# Which of the crystals of space group Imm2 meets a target minimum direct gap?

This study searches 8 crystals of space group Imm2 for a minimum direct gap of 1.566 eV within 0.030 eV. Each candidate is evaluated in turn with PBE as implemented in CP2K. The calculations employ structures relaxed in advance with PBE+D3(BJ). Known values of the mean atomic mass for all candidates are summarised as follows.

| candidate | mean atomic mass (u) |
|---|---|
| MoSeS | 69 |
| W3MoS8 | 75 |
| WMoTeSe3 | 107 |
| WMoTe2Se2 | 115 |
| W2TeS3 | 99 |
| WMo3S8 | 61 |
| W3MoSe8 | 107 |
| WSeS | 98 |

The choice of candidates is guided by the observation, from earlier results for crystals of space group Imm2, that a higher mean atomic mass tends to coincide with a smaller minimum direct gap. The first candidate, W3MoSe8, gives a minimum direct gap of 1.188 eV. With the value too low, a lower mean atomic mass is sought, and WSeS (98 u) is selected. It returns 1.376 eV. As this falls short of the target, a crystal with a lower mean atomic mass is chosen next: W3MoS8, with 75 u, which gives 1.556 eV. The target is reproduced within the tolerance, and this crystal is accordingly selected.